Calculations at the PBE+D3(BJ) level in GPAW 26.7.0 with local orbitals are used here to find at which number of layers the band gap of MgCl2 (R-3m) equals 5.706 eV, within 0.030 eV. The available settings are 1, 2, 3 and 4 layers, and runs at settings in between are not possible.

A first run at 2 layers comes out at 6.003 eV. Next comes 1 layer, because the value is too high and one run alone does not tell which way to go. This gives 6.358 eV. Wrong direction. Turning to the other side, 3 layers gives 5.806 eV. That step went the right way but not far enough, so the next run is at 4 layers. It gives 5.707 eV. This lies within the tolerance, so the search ends here.